This section determines the pressure at which Fe6TeSe5 (R32) has a mean nearest-neighbour distance of 2.5031 Å, to within 0.0020 Å, using r2SCAN calculations in VASP. I could run the calculations only at the following settings: 0, 2, 4 and 8 GPa.

I began at 2 GPa, which gave 2.4920 Å. It is known that pressure usually brings the atoms closer together. Because the current value was too low, this pointed to 0 GPa as the next setting, and the run there gave 2.5043 Å. Since this value lies within the tolerance, no further runs were needed, and the search took two runs in total. An interpolation between the runs places the exact value of 2.5031 Å at about 0.20 GPa.